## Setting the mean nearest-neighbour distance of Co (fcc) by adjustment of thickness of a film with (110) faces

The task is to determine the thickness of a film with (110) faces at which the mean nearest-neighbour distance of Co (fcc) reaches 2.4156 Å, within 0.0040 Å. This is addressed by calculations with PET-OMat-S in UPET 0.3.1. Only the following settings can be evaluated: 3.7, 6.2, 8.7 and 11.2 Å.

A first calculation at 3.7 Å yields 2.3343 Å. With the first run at the limit of the range giving too low a value, the remaining settings all lie on one side of it. Of these, 6.2 Å is taken next. The result is 2.3894 Å. Moving in the same direction, a run is made at 11.2 Å, since the previous step fell short. It gives 2.4184 Å. The result agrees with the target of 2.4156 Å within the tolerance, so no further runs are needed.